La2O3 (P-3m1): the biaxial strain in the (11-20) plane required for a given volume per atom

The question was at which biaxial strain in the (11-20) plane the volume per atom of La2O3 (P-3m1) reaches 16.0 Å³, within 0.1 Å³. It was answered by calculations with PBEsol in the unnamed code. The settings at which runs are possible are limited to -4.5, -3, -1.5 and 0 %.

A value of 15.5 Å³ was obtained from the first run, at −3 %.

It is known that stretching a crystal usually gives it more volume. With the current value too low, the search was therefore moved to −1.5 %, where 15.7 Å³ was found.

By a linear estimate through the last two runs, about +0.8 % would be needed. At 0 %, the nearest setting available, 16.0 Å³ was obtained.

That meets the target: at 0 %, a value of 16.0 Å³ was obtained, after three runs in total.